I wanted to find which of 10 crystals of four elements has a mean nearest-neighbour distance of 1.944 Å, within 0.030 Å, calculating the mean nearest-neighbour distance for one candidate at a time with r2SCAN+D3(BJ) in GPAW. Below, each candidate is shown with its mean atomic mass, known in advance.

| candidate | mean atomic mass (u) |
|---|---|
| AlB5P2N4 (Amm2) | 16.58 |
| Ta3MoSeS7 (P3m1) | 78.52 |
| AlGaIn2N4 (Pm) | 47.80 |
| TiAs2O6F2 (P-3m1) | 30.15 |
| Zn2Be2TeSe3 (Pmm2) | 64.16 |
| WMoSeS3 (Cm) | 75.82 |
| Ga4Hg4Se7S (P3m1) | 104.13 |
| Ti2WMoS8 (Pm) | 52.67 |
| TiPtTeSe3 (Pm) | 101.24 |
| ReWMoS6 (Cm) | 73.15 |

I guide the choice by a trend seen in earlier results for crystals of four elements: those with a higher mean atomic mass mostly have a larger mean nearest-neighbour distance. I started with WMoSeS3 and obtained 2.418 Å. The result is above the target. Next came TiAs2O6F2, with a lower mean atomic mass of 30.15 u, which gave 1.697 Å. Linear estimate: mean atomic mass of about 45.80 u. Nearest remaining candidate: AlGaIn2N4, 47.80 u. Result: 1.964 Å. With this result inside the tolerance, I have found the crystal, after three runs.